## Screening crystals that contain niobium for a particular density of states near the Fermi level

Among 11 crystals that contain niobium, the search is for a crystal with a density of states near the Fermi level of 0.269 states/eV per atom, allowing 0.010 states/eV per atom. Each candidate's density of states near the Fermi level is computed in turn with revPBE in GPAW. The atomic positions and cell shapes come from a prior relaxation at the PBE level.

For each candidate, the mean atomic mass is available in advance, as shown here.

<table>
<tr><th>candidate</th><th>mean atomic mass (u)</th></tr>
<tr><td>NbVN2 (P3m1)</td><td>43.0</td></tr>
<tr><td>Sr2TiNbO6 (I4/m)</td><td>41.2</td></tr>
<tr><td>TaNbC2 (R-3m)</td><td>74.5</td></tr>
<tr><td>Nb3VN4 (Pm-3m)</td><td>48.2</td></tr>
<tr><td>Ti2NbVSi4 (Pmm2)</td><td>44.0</td></tr>
<tr><td>Hf2NbN3 (P-3m1)</td><td>82.0</td></tr>
<tr><td>YNbZnPt (Pm)</td><td>110.6</td></tr>
<tr><td>TiNb2CN2 (P-3m1)</td><td>45.6</td></tr>
<tr><td>NbO2 (I4_1/amd)</td><td>41.6</td></tr>
<tr><td>NbMn2AlS6 (R3)</td><td>42.2</td></tr>
<tr><td>TiNbSi3Ge (C2)</td><td>49.6</td></tr>
</table>

Previous results for crystals that contain niobium reveal that the mean atomic mass and the density of states near the Fermi level tend to rise together, those with a higher mean atomic mass mostly having a higher density of states near the Fermi level. This helps to narrow the search. Calculated first, Sr2TiNbO6 has a density of states near the Fermi level of 0.224 states/eV per atom. With the value below the target, TiNb2CN2 is chosen for its higher mean atomic mass of 45.6 u. Its result is 0.440 states/eV per atom. Linear estimation gives a mean atomic mass of about 42.1 u for the target. Among the candidates left, NbMn2AlS6 lies nearest at 42.2 u, and its result is 0.312 states/eV per atom. The result exceeds the target, and the search turns to a lower mean atomic mass. The choice is NbO2, at 41.6 u, which yields 0.262 states/eV per atom. With this value close to 0.269 states/eV per atom, the search has found its crystal after four runs.